Goal: find the pressure that brings the lattice parameter c of Mg2SeS (P3m1) to 6.5759 Å, give or take 0.0100 Å. Method: PET-OMat-S, code: UPET 0.3.1. The setup allows runs at 0, 2, 4 and 6 GPa and at nothing in between.

Starting point: 4 GPa, which gives 6.4870 Å. The value so far is too low. Since pressure usually shortens the lattice parameters, the next setting to try is 0 GPa, which gives 6.6687 Å. Fitting a straight line to the last two runs gives an estimate of about 2.0 GPa. We take 2 GPa, as close as we can get, and obtain 6.5703 Å. This is within the tolerance, and the search is complete after three runs.